Screening crystals that contain oxygen for a target minimum direct gap

The target was a minimum direct gap of 1.640 eV, within 0.100 eV, and the candidates were 12 crystals that contain oxygen. I calculated them one at a time with PBEsol in GPAW 26.7.0.

Values of formation energy for all candidates were available from earlier calculations, as follows:

```
candidate	structure	formation energy (eV/atom)
ScBi3O6	P3m1	-1.70
MgSiO3	Cm	-2.52
Sc2Ti2O7	Fd-3m	-3.26
In2Au2S3O3	C2	-0.52
WSi3Pb3O12	R3	-2.14
CaZr2SnO6	P4/mmm	-2.80
LaMgScO4	Aem2	-3.14
AlBiO4	P3_121	-1.50
CuAgBi2O4	P-6m2	-0.77
SrCaO2	P-6m2	-2.78
PbAsO3	Fm-3m	-1.08
NaCaHfNbO6	F-43m	-2.92
```

I relied on a trend seen in earlier results for crystals that contain oxygen: a higher formation energy mostly came with a smaller minimum direct gap.

My first pick was Sc2Ti2O7, with a result of 2.241 eV.

The result was above the target, so the next candidate needed a higher formation energy. I chose SrCaO2 (-2.78 eV/atom), which gave 3.295 eV.

The step to SrCaO2 led away from the target, against expectation, so the formation energy did not tell the whole story. The search continued. Since the value was too high, I went for PbAsO3, with a higher formation energy of -1.08 eV/atom. It came out at 1.118 eV.

A straight line through the last two results put the target at a formation energy of about -1.49 eV/atom. Of the crystals left, AlBiO4 came nearest (-1.50 eV/atom), and it gave 1.286 eV.

A linear estimate from the previous two results put the target at a formation energy near -2.38 eV/atom. Next was MgSiO3, whose formation energy of -2.52 eV/atom was the closest left, and it came out at 1.682 eV.

That was within the tolerance of the target, so this crystal was the one I was looking for.